**Screening of films with (110) faces with respect to surface energy**

The aim was to find which of 11 films with (110) faces has a surface energy of 2.67 J/m² to within 0.08 J/m². Candidates were calculated one after another with UPET at the PET-OMAD-S+D3(BJ) level.

For each candidate, the mean nearest-neighbour distance obtained in earlier calculations is summarized in the table below.

```
candidate	crystal structure	film	mean nearest-neighbour distance (Å)
BP(110)	zinc blende	11.2 Å	1.9186
HfC(110)	zinc blende	7.1 Å	2.1012
GaCuSe2(110)	I-42d	5.9 Å	2.3431
GaAs(110)	zinc blende	16.1 Å	2.4218
AlN(110)	zinc blende	6.2 Å	1.8214
Al2Fe(110)	I4/mmm	10.5 Å	2.4162
BaTe(110)	rock salt	14.7 Å	3.3615
ZnBeTe2(110)	I-42d	6.2 Å	2.4162
SnO2(110)	rutile	6.7 Å	2.0087
GaAlSb2(110)	I-42d	17.4 Å	2.6204
CuCl(110)	zinc blende	9.4 Å	2.2322
```

Among films with (110) faces, a larger mean nearest-neighbour distance has been found in earlier results to go mostly with a lower surface energy, and the selection was guided accordingly.

1. The first candidate was ZnBeTe2(110), for which a surface energy of 0.70 J/m² was obtained.
2. A crystal with a smaller mean nearest-neighbour distance was required, since the result was too low. For AlN(110), with 1.8214 Å, the calculation yielded 2.82 J/m².
3. According to a linear estimate, the target corresponded to a mean nearest-neighbour distance of about 1.8635 Å. The next candidate was BP(110) (1.9186 Å), which gave 2.71 J/m².

This crystal is therefore the one that was sought, and the search was ended.